Finding the pressure that gives CoCuAg (Imm2) a chosen mean nearest-neighbour distance

The task is to find the pressure at which the mean nearest-neighbour distance of CoCuAg (Imm2) reaches 2.535 Å, within 0.002 Å. We answer this with PBEsol calculations in VASP 6.6.1. In this workflow the setting can take the values 0, 3, 6 and 9 GPa and nothing in between.

A first run at 3 GPa yields 2.546 Å. The next run uses 9 GPa. It was chosen because the value so far is too high and because pressure usually brings the atoms closer together. The result is 2.525 Å. A linear estimate based on the last two runs points to about 6.1 GPa. At 6 GPa, the closest setting available, we obtain 2.535 Å. The result is within the tolerance, which ends the search.